Task: find which of 10 crystals that contain tantalum had a formation energy of −3.19 eV/atom, within 0.10 eV/atom. The formation energy was calculated with PBEsol in VASP, one candidate at a time.

The table below records the mean nearest-neighbour distance of the candidates, taken from earlier calculations.

```
candidate,mean nearest-neighbour distance (Å)
LiTaSe2 (P6_3/mmc),2.6083
Sr2TaAlO6 (C2/m),2.0810
ZrTaC (P3m1),2.2159
LiLa2TaO6 (P2_1/c),2.0786
TaNbBi2 (Pc),2.8469
ZrHfTa2S8 (P422),2.4189
TaWMo (Fmm2),2.7160
Ta2W3N5 (Cm),2.1821
Ta3Sn (P6_3/mmc),2.8406
Ta5Co11 (P4mm),2.5368
```

Previous results for crystals that contain tantalum had shown that the formation energy was mostly higher where the mean nearest-neighbour distance was larger. This was used to pick candidates.

The search began with LiTaSe2. Result: −1.05 eV/atom.

To bring the value down toward the target, a smaller mean nearest-neighbour distance was tried: LiLa2TaO6, at 2.0786 Å, which gave −3.23 eV/atom.

The value fell within the tolerance, so the search ended with this crystal.